Which of 10 films that contain silver has an ionisation energy of 3.5 eV, within 0.1 eV? We answer this by calculating one candidate at a time with r2SCAN in GPAW 26.7.0. The following table gives, for each candidate, the band gap as found in earlier calculations.

| candidate | crystal structure | film | band gap (eV) |
|---|---|---|---|
| SrAgSF(100) | P4/nmm | 8.1 Å | 1.25 |
| AlAgO2(010) | Pna2_1 | 6.9 Å | 1.30 |
| BaAgAs(11-20) | P6_3/mmc | 4.6 Å | 1.02 |
| Ag4WO4(110) | I4/mmm | 9.9 Å | 1.15 |
| CuAgS(010) | Pnma | 5.9 Å | 1.74 |
| AgGaS2(110) | I-42d | 8.2 Å | 2.14 |
| CsAgCl2(001) | Cmcm | 11.1 Å | 3.28 |
| NaAgCl2(001) | – | 11 Å, Na at the surface | 2.35 |
| InAgSe2(110) | I-42d | 10.7 Å | 1.30 |
| Ag2S(010) | Cmcm | 13.9 Å | 1.67 |

Among films that contain silver, a larger band gap mostly goes with a higher ionisation energy, as earlier results show. We use this to choose which candidate to calculate.

The first calculation, for AgGaS2(110), gives 6.2 eV. Since we are above the target, we move to a smaller band gap. BaAgAs(11-20), at 1.02 eV, gives 3.5 eV. BaAgAs(11-20) meets the target of 3.5 eV with 3.5 eV. The search took two runs.